Target shear modulus in crystals of space group R3m

Goal: a shear modulus of 47.17 GPa, within 2.00 GPa, among 9 crystals of space group R3m. Method SevenNet-l3i5, program SevenNet, one crystal per run. Known values of mean nearest-neighbour distance from previous calculations, per candidate:

| candidate | mean nearest-neighbour distance (Å) |
|---|---|
| Ti3Co8Mo | 2.468 |
| ZrSnSe3 | 2.637 |
| CaZrCu2Sn2 | 2.699 |
| ZrHfPb2O6 | 2.130 |
| GaIn4As4P | 2.583 |
| Al2CO | 1.927 |
| Al2NiCu2 | 2.526 |
| ScAl2Ga2N5 | 1.950 |
| ZrVWC2 | 2.139 |

Earlier results for crystals of space group R3m show that a larger mean nearest-neighbour distance mostly goes with a lower shear modulus. This guides the choice of candidates here. First candidate: CaZrCu2Sn2. Shear modulus: 29.58 GPa. Below target, so smaller mean nearest-neighbour distance next: Al2NiCu2, mean nearest-neighbour distance 2.526 Å, gives 46.43 GPa. This is the crystal sought. Search closed.